At what biaxial strain in the (100) plane does ScAlN2 (Pna2_1) reach a volume per atom of 11.75 Å³, to within 0.01 Å³? Calculations with PBEsol in the unnamed plane-wave code answer this. Only the settings -2.25, -1.5, -0.75 and 0 % are available for runs.

At 0 %, the first value obtained is 11.90 Å³. The value so far is too high. Since stretching a crystal usually gives it more volume, the next run moves to -0.75 %, which gives 11.83 Å³. From a straight line through the last two runs, the target should lie near -1.61 %. A run at -1.5 %, the nearest setting on offer, gives 11.76 Å³. This meets the target of 11.75 Å³ within the tolerance, so no further runs are needed.